### Screening crystals that contain lanthanum by linear thermal expansion coefficient at 300 K

The question was which of 11 crystals that contain lanthanum has a linear thermal expansion coefficient at 300 K of 13.56 ×10⁻⁶/K, within 0.20 ×10⁻⁶/K. The linear thermal expansion coefficient at 300 K had to be calculated with PBEsol in VASP for one candidate at a time. For each candidate, the shear modulus has been calculated previously and is given in the following table.

```json
[
  {"candidate": "LaY3As4", "structure": "Pm-3m", "shear modulus (GPa)": 50.4},
  {"candidate": "RbLaO2", "structure": "R-3m", "shear modulus (GPa)": 36.7},
  {"candidate": "LaFe2P2", "structure": "I4/mmm", "shear modulus (GPa)": 85.0},
  {"candidate": "NaLaO2", "structure": "R-3m", "shear modulus (GPa)": 35.5},
  {"candidate": "La4Sb3As", "structure": "Pm-3m", "shear modulus (GPa)": 33.1},
  {"candidate": "La2PTe", "structure": "P4/mmm", "shear modulus (GPa)": 38.1},
  {"candidate": "La4Te3S", "structure": "Pm-3m", "shear modulus (GPa)": 27.6},
  {"candidate": "La2BiSb", "structure": "P4/mmm", "shear modulus (GPa)": 29.6},
  {"candidate": "LaSc3As4", "structure": "Pm-3m", "shear modulus (GPa)": 49.0},
  {"candidate": "La2SeS", "structure": "P4/mmm", "shear modulus (GPa)": 39.6},
  {"candidate": "KLaO2", "structure": "R-3m", "shear modulus (GPa)": 38.1}
]
```

Earlier results for crystals that contain lanthanum show that those with a higher shear modulus mostly have a smaller linear thermal expansion coefficient at 300 K. I used this to guide the choice of candidates.

For NaLaO2, the first candidate, the result was 19.24 ×10⁻⁶/K. That is too high, so I took a crystal with a higher shear modulus next: LaSc3As4, with a shear modulus of 49.0 GPa. It gave 11.64 ×10⁻⁶/K. To bring the value up, the next crystal needed a lower shear modulus. I took La2SeS, with 39.6 GPa, and the result was 10.44 ×10⁻⁶/K. This went against the rule of thumb: with La2SeS, the value moved further from the target. Evidently the shear modulus is not the only factor, and I continued. As the value was too low, I moved to RbLaO2, whose shear modulus of 36.7 GPa is lower. It gave 13.57 ×10⁻⁶/K. The search can stop here, as this crystal matches the target value, 13.56 ×10⁻⁶/K.